We want the density of TaMo3Se2S6 (Pm) at 6.34 g/cm³, within 0.02 g/cm³, and need the biaxial strain in the (001) plane that gets us there. Method: PBE+D3(BJ), program: the unnamed code. The available settings are limited to -2, -1, 0, +1 and +2 %, and the answer must be sought among these.

First run at -2 %: 6.44 g/cm³. 0 % is the next setting to try, since the current value is too high and stretching a crystal usually lowers its density. It comes out at 6.22 g/cm³. Drawing a straight line through the last two points puts the target near -1.1 %. So next is -1 %: 6.33 g/cm³. That matches 6.34 g/cm³ within the tolerance. Search finished.